# Locating the biaxial strain in the (0001) plane that sets the maximum zone-centre phonon frequency without LO shift of As (R-3m)

Calculations with rev-vdW-DF2 in VASP were used to find the biaxial strain in the (0001) plane at which As (R-3m) has a maximum zone-centre phonon frequency without LO shift of 222.9 cm⁻¹, within 1.0 cm⁻¹. Runs can be performed at -2.4, -1.2, 0, +1.2 and +2.4 %, and at no other setting.

The first run, at 0 %, gave 238.4 cm⁻¹. The value was too high, but one run cannot show the direction. We therefore ran a second calculation at -2.4 % and obtained 244.3 cm⁻¹.

The last step went the wrong way, so the next run was at +1.2 %, on the other side. It gave 230.7 cm⁻¹. A straight line through the last two runs reaches the target at about +3.3 %. The nearest available setting is +2.4 %, which gave 222.3 cm⁻¹. This lies within the tolerance of the target value. No further runs are needed.